## Finding the pressure that gives NaInO2 (R-3m) a chosen density

For NaInO2 (R-3m), we look for the pressure at which the density comes to 5.629 g/cm³, within 0.050 g/cm³. Each run is a calculation with PBE in SIESTA 5.4.2. Calculations are available only at the following settings: 0, 5, 10 and 20 GPa.

At 0 GPa, the first calculation gives 5.388 g/cm³. The value so far is too low. Since pressure raises the density, the next setting should lie on the side this indicates, so we try 10 GPa. It gives 5.902 g/cm³.

A straight line through the last two runs reaches the target at about 4.7 GPa. The nearest available setting is 5 GPa, which gives 5.664 g/cm³. This is within the tolerance of the target, so the search ends here.

The runs described above are set out in the next table, in the same order in which they were carried out.

```json
[
  {"pressure (GPa)": 0, "density (g/cm³)": 5.388},
  {"pressure (GPa)": 10, "density (g/cm³)": 5.902},
  {"pressure (GPa)": 5, "density (g/cm³)": 5.664}
]
```